ZnS (wurtzite): which biaxial strain in the (0001) plane gives a volume per atom of 19.30 Å³, to within 0.03 Å³? Calculations with WC in SIESTA should answer this. We are restricted to -2.4, -1.6, -0.8 and 0 %. Any other setting cannot be run.

First run at -2.4 %: 19.10 Å³.

-1.6 % next, because the value is too low and stretching a crystal usually gives it more volume. Result: 19.31 Å³.

Inside the tolerance, so search finished. Total: two runs.

The runs, interpolated, would give exactly 19.30 Å³ at about -1.638 %.